To find which of 12 crystals of space group Pmm2 has a volume per atom of 29.210 Å³ within 0.800 Å³, we run PBE calculations in CP2K 2026.2, one candidate at a time.

Each candidate's mean atomic mass is known in advance, as the following table shows.

```
candidate     mean atomic mass (u)
ZnSiSbP                       61.5
Zn2Cd2Te2SeS                  90.2
AlIn3Sb3N                     93.8
Al3Ir                         68.3
Ca2ScTaO6                     40.2
KTiSO                         33.8
In4Sb3P                      106.9
VSnPbC                        97.2
Si5Pb3                        95.3
AlInSbP                       73.6
Si3Ge3PbC                     65.2
BaPbAsBr                     124.8
```

The choice is guided by earlier results for crystals of space group Pmm2: those whose mean atomic mass is higher mostly have a volume per atom that is larger. The first candidate is BaPbAsBr, with a volume per atom of 48.337 Å³. That is too high, so we turn to a crystal with a lower mean atomic mass: Al3Ir, whose mean atomic mass is 68.3 u. It gives 14.633 Å³. The last two results, joined by a straight line, suggest a mean atomic mass of about 92.7 u. The closest remaining match is AlIn3Sb3N, with 93.8 u, giving 29.039 Å³. That makes it the crystal the search was after, and it ends after three runs.